### Searching crystals that contain tin for a given band gap

I searched 10 crystals that contain tin for a band gap of 3.71 eV, with a tolerance of 0.20 eV, calculating one candidate at a time with HSE06@PBE in GPAW. Before these calculations, the geometries had already been relaxed with PBEsol. The table below gives the known mean atomic mass of each candidate.

| candidate | mean atomic mass (u) |
|---|---|
| MgSnAs2 (I-42d) | 73 |
| Si5Sn3 (P-4m2) | 62 |
| ZrHfGeSnO8 (Pmmm) | 49 |
| HfSn3O8 (C2/m) | 55 |
| Zr3SnO4F6 (Fm-3m) | 41 |
| Ge3SnS4 (Cm) | 58 |
| Na2SnO3 (Cmcm) | 35 |
| Ca2ZrSnO6 (P4/mmm) | 39 |
| Sr2HfSnO6 (Fm-3m) | 57 |
| ZnAg2SnS4 (I-4) | 66 |

Earlier results for crystals that contain tin suggest that the band gap is mostly smaller when the mean atomic mass is higher. That guided my choice. For Ge3SnS4, my first candidate, the band gap is 0.71 eV. That is too low. The next candidate has a lower mean atomic mass. It is Na2SnO3, at 35 u, and it gives 3.66 eV. This crystal is the one I was searching for.